# The pressure at which Al3Pt2 (P-3m1) reaches a set change in volume per atom

The change in volume per atom of Al3Pt2 (P-3m1) depends on the pressure. The aim is a value of −3.1 %, within 0.4 %. The runs use MEAM in LAMMPS 22 Jul 2025. Calculations are available only at 4, 8, 12 and 16 GPa.

The starting point is 12 GPa. There the value is −5.9 %. The value so far is below the target. The direction of change is not yet known. A second run at 16 GPa gives −7.5 %.

The last two runs define a straight line. It meets the target at about 5.0 GPa. The next run is at 4 GPa, the nearest available setting, and gives −2.2 %. The target lies between the results at 4 GPa and 12 GPa. The next run is at 8 GPa, between the two. It gives −4.2 %. Between 4 GPa and 8 GPa there is no further setting. Their results enclose the target of −3.1 %. Neither lies within the tolerance. 4 GPa is closest, with −2.2 %. The target would be reached at about 5.8 GPa on a straight line.